Selection among crystals of four elements by formation energy

Problem: from 11 crystals of four elements, find a crystal with a formation energy of 1.056 eV/atom (tolerance 0.040 eV/atom). The formation energy is computed with PBEsol in VASP 6.6.1 for one candidate at a time.

The search is guided by the mean atomic mass, which is known for all candidates:

```
candidate             mean atomic mass (u)
Al8Sb4AsP3 (R3m)                        54
ScZn2InO5 (P6_3/mmc)                    41
TiRuCN (P4/mmm)                         44
WMoSb2P2 (Cm)                           98
Li6Sb2Se3S3 (P1)                        44
Ca2MgCdPd (Imm2)                        65
NiPtSiGe (Pmm2)                         89
LiAuB2C2 (Imm2)                         42
MnAlCoCu (P4mm)                         51
Ti2Sn2Pb3C3 (P3m1)                      99
NbCoAgRu (Pmmm)                         90
```

For crystals of four elements, earlier results indicate that a higher mean atomic mass mostly goes with a higher formation energy. The search uses this relation.

The first candidate is LiAuB2C2. Its formation energy comes out as 0.094 eV/atom. A candidate with a higher mean atomic mass should bring the value up. The next one is Ca2MgCdPd, whose mean atomic mass is 65 u, and it gives -0.424 eV/atom. Against the rule of thumb, Ca2MgCdPd lies further from the target than the previous candidate. Factors other than the mean atomic mass also play a part. The search continues. Since the value falls short of the target, we turn to a crystal with a higher mean atomic mass, Ti2Sn2Pb3C3 (99 u). Its result is 1.029 eV/atom. With a result this close to 1.056 eV/atom, this crystal is the one looked for, and the search is complete.